This section searches for the pressure at which Ga6In2Te3Se5 (P3m1) has a volume per atom of 27.4 Å³, within 0.1 Å³. The runs use r2SCAN+D3(BJ) in GPAW 26.7.0. The data set covers 0, 0.5, 1 and 2 GPa and no intermediate settings.

The search opens with a run at 1 GPa, which gives 27.0 Å³. The value so far is too low. Since pressure lowers the volume per atom, the next run uses 0.5 GPa, which gives 27.4 Å³. Since this lies within the tolerance of the target, no further runs are needed.